For LiGa2Pd (Heusler), we search for the biaxial strain in the (001) plane that brings the mean nearest-neighbour distance to 2.647 Å, allowing a deviation of 0.001 Å. All runs use PBEsol in GPAW 26.7.0. Only the following settings are available for runs: 0, +0.8, +1.6 and +2.4 %.

The run at 0 % comes first and gives 2.638 Å.

At this stage the value is too low. Physics helps with the next step: stretching a crystal usually moves its atoms apart. We therefore choose +0.8 %, which gives 2.642 Å.

If the value changes linearly, the target lies at about +1.80 %. So we take +1.6 %, the nearest setting, and find 2.647 Å.

This result is close enough to the target of 2.647 Å, and we stop here after three runs.

The runs discussed so far are summarised below, in the sequence in which they were performed.

| strain (%) | mean nearest-neighbour distance (Å) |
|---|---|
| 0 | 2.638 |
| 0.8 | 2.642 |
| 1.6 | 2.647 |